Which of 9 point defects in crystals that contain zinc has a defect formation energy of −2.928 eV, within 0.400 eV? To find out, we calculate the defect formation energy with PBEsol in VASP 6.6.1, one candidate at a time.

Earlier calculations already give the maximum shift of a host atom of each candidate, as listed in the following table.

```
candidate   crystal structure                                             defect  max. shift of a host atom (Å)
ZnCdHgS3                 P3m1                  Cu interstitial, cell of 25 atoms                            0.6
Zn6SeS5                  P3m1          S vacancy (site 3 of 5), cell of 35 atoms                            0.7
Mg4ZnO5                  R-3m                Mg-on-Zn antisite, cell of 40 atoms                            0.0
Zn2Al3GaO8               R-3m                       Zn vacancy, cell of 27 atoms                            0.1
MgZnRh4O8               F-43m                Mg-on-Rh antisite, cell of 28 atoms                            0.1
Zn4CdSe5                  R3m  Cd-on-Zn antisite (site 2 of 4), cell of 30 atoms                            0.2
Zn3SeS2                   R3m                       Se vacancy, cell of 23 atoms                            0.5
Mg2ZnCdTe4                 Cm                Cd-on-Zn antisite, cell of 32 atoms                            0.2
Mg2Zn3O5                  R3m         Mg vacancy (site 1 of 2), cell of 29 atoms                            0.3
```

Earlier results for point defects in crystals that contain zinc show that those with a larger maximum shift of a host atom mostly have a higher defect formation energy. We used this to guide our choice of candidates.

1. The first candidate is the Cu interstitial in ZnCdHgS3, and its defect formation energy comes out as 1.472 eV.
2. That lies above the target, so we move to the Mg vacancy in Mg2Zn3O5, which has a smaller maximum shift of a host atom of 0.3 Å. The calculation gives 8.426 eV.
3. The result for the Mg vacancy in Mg2Zn3O5 moved away from the target, against the rule of thumb. So the maximum shift of a host atom is not all that counts, and we continue the search. Since we are above the target, we look for a smaller maximum shift of a host atom. For the Mg-on-Zn antisite in Mg4ZnO5 it is 0.0 Å, and the result is −2.921 eV.

This crystal is therefore the one we set out to find, with −2.928 eV as the target, and no further candidates needed checking.